Calculations with LDA in CP2K determine the band gap of 15 crystals of space group C2/m, one at a time, until one comes to 0.54 eV, within 0.10 eV. Structures used here come from an earlier relaxation with PBE.

The mean atomic mass is already known for each candidate:

```
candidate   mean atomic mass (u)
MgAg2                      80.02
Mn5CdTe6                   96.06
YIn3N4                     61.17
Sc7InN8                    33.85
YGa3N4                     44.26
In2Cu                      97.73
YAl3N4                     28.23
AlGa3In2N6                 45.82
LaScO3                     46.37
Al5In                      41.62
MgSiO3                     20.08
Ni3Sn4                     92.99
ScInO3                     41.55
B3AsN2                     22.56
MnPbTe2                   129.33
```

Among crystals of space group C2/m, a higher mean atomic mass has mostly gone with a smaller band gap in earlier results. The search uses this to pick the next candidate.

A first calculation for MgSiO3 yields 4.31 eV. This is too high, so a crystal with a higher mean atomic mass is next: In2Cu, at 97.73 u. It gives 0.00 eV. The last two results, joined by a straight line, point to a mean atomic mass of about 88.00 u. Ni3Sn4, at 92.99 u, is the closest left and gives 0.00 eV. With the value too low, the next candidate is MgAg2, with a lower mean atomic mass (80.02 u). It yields 0.00 eV. Since the value is below the target, LaScO3 is chosen for its lower mean atomic mass of 46.37 u. Its result is 3.60 eV. The target lies below this value, so YIn3N4, at a higher mean atomic mass of 61.17 u, is calculated next: 0.21 eV. Expected range for the mean atomic mass: 46.37 u to 61.17 u, from the results so far and the search rule. Target: 0.54 eV. No untried candidate falls inside this range. Nearest computed value: 0.21 eV, for YIn3N4.